Selecting from films that contain boron a crystal with a chosen electron affinity

Among 13 films that contain boron, we look for one whose electron affinity is 4.892 eV, to within 0.100 eV. Each candidate is calculated in turn with PBEsol, using Quantum ESPRESSO 7.5. The table below lists the mean nearest-neighbour distance of each candidate, as known from earlier calculations.

| candidate | crystal structure | film | mean nearest-neighbour distance (Å) |
|---|---|---|---|
| AlBPN(010) | Cm | 6.1 Å | 1.715 |
| VBS4(100) | I-4 | 10.1 Å | 1.941 |
| Al3Ga2B5N10(11-20) | – | 7 Å, Ga at the surface | 1.593 |
| BP(110) | zinc blende | 12.8 Å | 1.932 |
| InBP2(11-20) | R3m | 3.6 Å | 2.036 |
| LiBO2(010) | P2_1/c | 8.7 Å | 1.486 |
| Al2B3N5(100) | C2 | 6.3 Å | 1.534 |
| Al2B3As5(11-20) | R3m | 3.6 Å | 2.068 |
| InBAsN(11-20) | R3m | 3.5 Å | 1.730 |
| Al2In2BAs5(010) | Cm | 7.9 Å | 2.329 |
| Al2BAs3(010) | – | 11 Å, As at the surface | 2.225 |
| Ba2CaB2O6(100) | C2/m | 4.2 Å | 1.703 |
| AlGaB2N4(11-20) | P3m1 | 5.7 Å | 1.551 |

Earlier results for films that contain boron show that those with a larger mean nearest-neighbour distance mostly have a larger electron affinity. This guides the choice of the next candidate. The first candidate is AlGaB2N4(11-20), whose electron affinity comes out as 3.059 eV. The value falls short, so we pick BP(110), whose mean nearest-neighbour distance is larger at 1.932 Å. It yields 5.196 eV. This is too high, so the next candidate should have a smaller mean nearest-neighbour distance: InBAsN(11-20), with a mean nearest-neighbour distance of 1.730 Å. It gives 3.509 eV. The search therefore finishes without finding the crystal it was meant to find. From the values obtained and the rule behind the choice of candidates, one expects that crystal to have a mean nearest-neighbour distance in the range from 1.730 Å to 1.932 Å. The candidates still untried all lie outside this range. The closest value seen so far is 5.196 eV, obtained for BP(110).